Question: at which thickness of a hydrogen-capped film with (111) faces does the minimum direct gap of Si (diamond) reach 2.363 eV, within 0.020 eV? Calculations with HSE06@PBE in GPAW answer it. These calculations use structures relaxed earlier with PBEsol. Runs are possible only at 6.3, 9.4, 12.6 and 15.7 Å.

At 9.4 Å, the first result is 2.527 eV.

This exceeds the target, but one result cannot say which way to move. A second run at 12.6 Å gives 2.428 eV.

The step moves toward the target but stops short, so we go further, to 15.7 Å, and obtain 2.367 eV.

This lies within the tolerance, so the search ends after three runs.